Which of the crystals that contain calcium has the wanted elastic constant C33

Which of 10 crystals that contain calcium has an elastic constant C33 of 221.0 GPa, within 7.0 GPa? Candidates are calculated one by one with PBEsol in VASP. For each candidate, earlier calculations have already given the mean nearest-neighbour distance:

```
candidate  structure  mean nearest-neighbour distance (Å)
Ca4PdS6         R-3c                               2.5591
CaAl2C2        P-3m1                               2.1762
CaAuSb      P6_3/mmc                               2.8946
Ca2SbI          R-3m                               3.1449
CaPd2P2       I4/mmm                               2.4687
CaCN2           R-3m                               1.5375
Ca4P2O        I4/mmm                               2.5067
Ca2TiSnO6     P4/mmm                               2.0957
SrCa2Te3       P-3m1                               3.1830
CaMoO4      I4_1/amd                               1.8653
```

Earlier results for crystals that contain calcium show that a larger mean nearest-neighbour distance mostly goes with a lower elastic constant C33. This guides the choice.

To begin, SrCa2Te3 was calculated. It gives 62.0 GPa.

Too low. A crystal with a smaller mean nearest-neighbour distance comes next: CaAl2C2, at 2.1762 Å. It gives 244.6 GPa.

Joining the last two results by a straight line points to a mean nearest-neighbour distance of roughly 2.3063 Å. CaPd2P2 lies nearest with 2.4687 Å and yields 218.0 GPa.

The search ends here, after three runs. This crystal is the one sought.